At which pressure does the lattice parameter c of YC2 (I4/mmm) reach 6.15 Å, within 0.01 Å? I answer this with r2SCAN calculations in the unnamed code. The settings I can compute are limited to 0, 3, 6 and 12 GPa.

My first run is at 0 GPa. It gives 6.18 Å.

The value so far is too high. Since pressure usually shortens the lattice parameters, I moved to 3 GPa, which gives 6.15 Å.

3 GPa gives 6.15 Å, which is close enough to 6.15 Å. That completes the search in two runs.